The task is to find, among 10 crystals of space group R-3m, a crystal with a maximum zone-centre phonon frequency without LO shift of 665.19 cm⁻¹, within 20.00 cm⁻¹. Candidates are calculated one at a time with PET-OMAD-S in UPET 0.3.1. Previously calculated values of volume per atom are as follows.

\begin{tabular}{lr}
\hline
candidate & volume per atom (Å³) \\
\hline
Lu4Ag2AuRu & 20.451 \\
Li4AgCl5 & 17.103 \\
MgCN2 & 10.844 \\
TaNbP2 & 15.853 \\
Ag2Ge2O3 & 14.176 \\
CdSn3Se4 & 25.310 \\
Ca4Ag2PbBi & 26.556 \\
Bi & 34.411 \\
GaInSe2 & 22.510 \\
ZrTiC2 & 11.315 \\
\hline
\end{tabular}

Earlier results for crystals of space group R-3m show that a larger volume per atom mostly comes with a lower maximum zone-centre phonon frequency without LO shift. This trend guides the choice of candidates.

For Lu4Ag2AuRu, the first candidate, the maximum zone-centre phonon frequency without LO shift comes out as 127.69 cm⁻¹.

Since the value falls short of the target, a crystal with a smaller volume per atom is chosen next. This is TaNbP2, at 15.853 Å³, which gives 383.21 cm⁻¹.

This is below the target, so the next candidate has a smaller volume per atom: MgCN2, with a volume per atom of 10.844 Å³. It gives 2123.90 cm⁻¹.

A straight line through the last two results puts the target at a volume per atom of about 15.042 Å³. Of the remaining candidates, Ag2Ge2O3 comes nearest (14.176 Å³) and gives 662.82 cm⁻¹.

This lies inside the tolerance, which identifies this crystal as the one sought.